# Screening crystals of space group F-43m that contain molybdenum for a wanted value of the density of states near the Fermi level

This experiment searches 8 crystals of space group F-43m that contain molybdenum for a density of states near the Fermi level of 0.778 states/eV per atom, allowing 0.050 states/eV per atom either way. Each candidate is calculated separately with LDA, using FLEUR. The structures used here had been relaxed beforehand with a different method, PBEsol. As a guide, the mean atomic mass of each candidate, already known, is listed in the following table.

```
candidate	mean atomic mass (u)
TaRuWMo	140.45
TiCo4Mo	63.26
AlCu2Mo	62.51
TiNbRuMo	84.45
TiAlWMo	88.66
TiNbRhMo	84.91
AlCuWMo	92.58
NbCo4Mo	70.76
```

Earlier results for crystals of space group F-43m that contain molybdenum show that those with a higher mean atomic mass mostly have a lower density of states near the Fermi level. This guides the choice of the next candidate.

1. We start with AlCuWMo. Its density of states near the Fermi level comes out as 0.557 states/eV per atom.
2. The value is too low, so the search turns to a lower mean atomic mass: TiNbRuMo, at 84.45 u, gives 0.748 states/eV per atom.

The deviation is within the tolerance. The crystal sought has therefore been found after two runs.